## Mean nearest-neighbour distance of AlGa2Sb2As (P3m1) as a function of biaxial strain in the (0001) plane

Runs with SevenNet-l3i5 in SevenNet 0.13.0 are used to find the biaxial strain in the (0001) plane at which AlGa2Sb2As (P3m1) reaches a mean nearest-neighbour distance of 2.592 Å. A deviation of up to 0.001 Å is accepted. The runs are limited to 0, +0.5, +1 and +1.5 %.

The first run, at 0 %, gives 2.585 Å. So far the result is too low. Since stretching a crystal usually moves its atoms apart, the next run uses +0.5 %. The result is 2.589 Å. A straight line through the last two runs reaches the target at about +0.88 %. The nearest available setting is +1 %. It gives 2.592 Å. This result meets the target. The search stops after three runs.